Calculations with PBE in the unnamed plane-wave code are used to determine the uniaxial strain along z at which the volume per atom of Re (hcp) comes to 15.43 Å³, within a tolerance of 0.03 Å³. The calculations, however, can only be carried out at -3, -2.5, -2, -1.5, -0.5, 0, +0.5, +1, +2, +2.5 and +3 %, and at no other settings.

At -0.5 %, the initial run gives a value of 14.88 Å³. The result up to this point is too low. It is known that stretching a crystal usually gives it more volume, so the setting has to be shifted accordingly, and with +1 % the calculation gives 15.11 Å³. A linear estimate from the last two runs places the target at roughly +3.09 %, so the next run is at the nearest available setting, +3 %. It gives 15.41 Å³. That is within the tolerance around the target of 15.43 Å³, which brings the search to an end.